Among 10 crystals of four elements, which one has a transverse speed of sound close to 4.86 km/s? We accept anything within 0.10 km/s. Each run is a MACE-MPA-0 calculation in MACE.

One thing is known in advance: the mean atomic mass. This table gives it for each candidate.

| candidate | structure | mean atomic mass (u) |
|---|---|---|
| Fe2CoMo3B3 | Amm2 | 54.5 |
| K2FeCoSe4 | C2 | 63.6 |
| Lu2TaNbO8 | C2 | 62.6 |
| KYHf2O6 | P4/mmm | 58.1 |
| VCrMo2N4 | P-3m1 | 43.9 |
| Y6ScInN8 | P2/m | 50.3 |
| ZrHf2Sn3N8 | P1 | 65.5 |
| HfAlWC | R3m | 100.3 |
| ScAl2InN4 | P2/m | 33.7 |
| Al2Co3Ni2Cu3 | Pm | 53.9 |

Here is a rule of thumb for crystals of four elements. When the mean atomic mass is higher, the transverse speed of sound is mostly lower. Earlier results support this, and we use it to choose.

1. We calculate Y6ScInN8 first and get 4.31 km/s.
2. We fell short. So we pick VCrMo2N4, which has a lower mean atomic mass of 43.9 u. The result is 4.74 km/s.
3. That is too low. So we want a crystal whose mean atomic mass is lower. We take ScAl2InN4, with a mean atomic mass of 33.7 u. It gives 4.86 km/s.

This meets 4.86 km/s within the tolerance. So the search has found its crystal.